Calculations with PBE in VASP 6.6.1 are used to determine the biaxial strain in the (0001) plane at which TiSiC2 (P6_3mc) has a maximum zone-centre phonon frequency without LO shift of 788 cm⁻¹, within 1 cm⁻¹. Calculations are available only at -2, -1, 0, +1 and +2 %, so the question can be answered only for these settings.

A first calculation is made at 0 % and gives 781 cm⁻¹. A second run at -2 % serves to find the direction, as the first value is too low. This run yields 796 cm⁻¹. A linear estimate based on the last two results gives about -0.9 %. At -1 %, the nearest available setting, the value is 788 cm⁻¹. The result is close enough to the target value of 788 cm⁻¹, so the search ends after three runs.